Our target is a minimum direct gap of 1.215 eV, with a tolerance of 0.020 eV. The candidates are 11 sheets that contain tellurium. We compute their minimum direct gaps one by one with WC in SIESTA 5.4.2.

Earlier calculations give the mean nearest-neighbour distance of each candidate. The table below lists these values.

```
candidate	mean nearest-neighbour distance (Å)
Bi4Te3Se2S	2.9806
Mo2TeS3	2.4560
WTeSe	2.6248
Sb4Te3Se2S	2.9102
CdBi2Te4	3.0383
Ga4TeSeS2	2.4155
Al4TeSeS2	2.3948
InTe	2.8164
In4TeSeS2	2.6011
BiSbTeSe2	2.9201
BiSb5Te9	3.0381
```

Among sheets that contain tellurium, a larger mean nearest-neighbour distance mostly goes with a smaller minimum direct gap. This is known from earlier results. It helps us choose the next candidate. The first candidate is Mo2TeS3. Its minimum direct gap comes out as 1.503 eV. The result exceeds the target. The next candidate should have a larger mean nearest-neighbour distance. We take InTe, whose mean nearest-neighbour distance is 2.8164 Å, and obtain 1.698 eV. The result for InTe moved away from the target. This goes against the rule of thumb. Clearly the mean nearest-neighbour distance is not all that counts. We continue the search. We are above the target. We therefore move to a larger mean nearest-neighbour distance. The candidate BiSb5Te9 has 3.0381 Å and gives 0.920 eV. A linear estimate from the last two results suggests a mean nearest-neighbour distance of about 2.9540 Å. Among those left, Bi4Te3Se2S is nearest, at 2.9806 Å. Its result is 1.224 eV. The tolerance is met. We have found the crystal after four runs.